Screening of crystals of space group R3m that contain nitrogen for a given density of states near the Fermi level

Target: density of states near the Fermi level of 0.148 states/eV per atom (tolerance 0.010 states/eV per atom). Candidates: 14 crystals of space group R3m that contain nitrogen. Method: PBE+D3(BJ), VASP 6.6.1, one candidate per run.

Table: volume per atom per candidate, from earlier calculations.

```
candidate  volume per atom (Å³)
Ga2B3PN4                  9.134
GaSbAsN                  19.317
InAuNF                   15.373
AlAgNCl                  19.370
Al2B2SbN3                11.034
ZnNiBrN                  13.798
Al2B2PN3                  9.629
In2B3PN4                 10.164
CdGeN2                   13.702
Al2B2AsN3                10.159
AlInSbN                  21.523
AlCuBrN                  16.523
InCuNF                   12.983
InBSbN                   17.271
```

In earlier results for crystals of space group R3m that contain nitrogen, volume per atom and density of states near the Fermi level mostly rise together: a larger volume per atom means a higher density of states near the Fermi level. This informs which candidate is tried. In2B3PN4 is calculated first. Result: 0.201 states/eV per atom. Since the value is above the target, Ga2B3PN4 is chosen for its smaller volume per atom (9.134 Å³). Result: 0.147 states/eV per atom. This is the crystal being searched for, and the search ends.